At which pressure does the lattice parameter c of B6P (R-3m) reach 11.7975 Å, within 0.0060 Å? We answer this with r2SCAN calculations in VASP. The setting must come from the list 0, 1.5, 3 and 6 GPa, as these are the only values at which a run is possible.

At 6 GPa, the starting point, the calculation yields 11.7042 Å. So far the value is too low. Given that pressure usually shortens the lattice parameters, the search turns to 3 GPa, where the calculation yields 11.7649 Å. A straight line through the last two runs reaches the target at about 1.4 GPa. The nearest available setting is 1.5 GPa, and it gives 11.7963 Å. With this value inside the tolerance, the search stops. It takes three runs in all.